The aim is a volume per atom of 14.25 Å³ for MoP (WC type), with a tolerance of 0.03 Å³. The required biaxial strain in the (11-20) plane is located by a series of PBEsol calculations in SIESTA 5.4.2. The settings considered here are restricted to -2, -1, 0, +1 and +2 %.

The search is begun at +2 %, where 14.60 Å³ is found. It is known that stretching a crystal usually gives it more volume. With the current value too high, the calculation was therefore repeated at 0 %, which yielded 14.25 Å³. The target is thus reached within the tolerance, and the search was completed after two runs.